The task is to find the biaxial strain in the (001) plane at which Ge2SiN4 (I-42d) has a minimum direct gap of 2.888 eV, within 0.020 eV. For this, calculations are made with PBE+D3 in CP2K. For the relaxation of the crystal structures, which was done before these calculations, PBEsol had been used. It should be kept in mind that runs are possible at -3.6, -2.4, -1.2 and 0 % and at no other settings.

First, the calculation is run at −1.2 %, giving 2.739 eV. So far the value is too low. One run is not enough to show which way to go, so the calculation is repeated at 0 %, giving 2.572 eV.

A straight line through the last two runs reaches the target at about −2.3 %. The nearest setting available is −2.4 %, where 2.887 eV is obtained. The difference from the target, 2.888 eV, is now within the tolerance, so the search can be ended.